Density of Na2CO3 (C2/m) as a function of biaxial strain in the (001) plane

At which biaxial strain in the (001) plane does the density of Na2CO3 (C2/m) reach 2.562 g/cm³, within 0.009 g/cm³? Calculations with r2SCAN in VASP 6.6.1 answer this. Runs are possible only at -1.5, 0, +1.5 and +3 %.

We begin at +3 % and get 2.543 g/cm³. So far the value is too low. Since stretching a crystal usually lowers its density, we move to 0 %. The result is 2.629 g/cm³. One result at 0 % and one at +3 % lie on either side of the target. So we run at +1.5 %. The result is 2.589 g/cm³. The search ends without a match. 2.562 g/cm³ falls between the results of the neighbouring settings +1.5 % and +3 %, but neither is within the tolerance. The closest is +3 %, at 2.543 g/cm³. Interpolating in a straight line gives about +2.4 %.